The question is which of 13 crystals of three elements has a band gap of 3.511 eV, within 0.200 eV. The band gap is calculated with LAK in VASP, one candidate after the other. Structure relaxation was done with r2SCAN prior to the calculations listed here. Known mean atomic mass of each candidate:

```
candidate,mean atomic mass (u)
HfSiO4 (I4_1md),45.10
SiCO4 (P-6m2),17.35
SiPb2C (Cm),113.62
Mo5SiB2 (I4/mcm),66.18
Zn2SnO4 (Pbam),44.78
TaNb3N4 (C2/m),64.46
HfTi2N3 (P-3m1),52.71
TaVO4 (I4_1md),49.31
Ca2HgH6 (I4/mmm),31.87
LiMnO2 (Pmmn),23.47
In6As5P (Pm),91.21
LaGa5Ir (P4/mmm),97.11
GaInN2 (P-6m2),53.14
```

The search relies on a rule for crystals of three elements. From earlier results, those with a higher mean atomic mass mostly show a smaller band gap.

1. The first candidate is Mo5SiB2. Its band gap comes out as 0.000 eV.
2. The result is below the target. Next is SiCO4, whose mean atomic mass is lower, at 17.35 u. It gives 5.530 eV.
3. By a straight line through the last two points, the target lies at a mean atomic mass near 35.18 u. We pick Ca2HgH6, with 31.87 u. It gives 0.000 eV.
4. A linear estimate from the last two results gives a mean atomic mass of about 22.65 u. The closest remaining candidate is LiMnO2, at 23.47 u. The result is 1.683 eV.

The search ends without a match. Based on the results so far and the search rule, the wanted crystal should have a mean atomic mass between 17.35 u and 23.47 u. No untried candidate has a mean atomic mass in that range. The closest result was for LiMnO2, with 1.683 eV.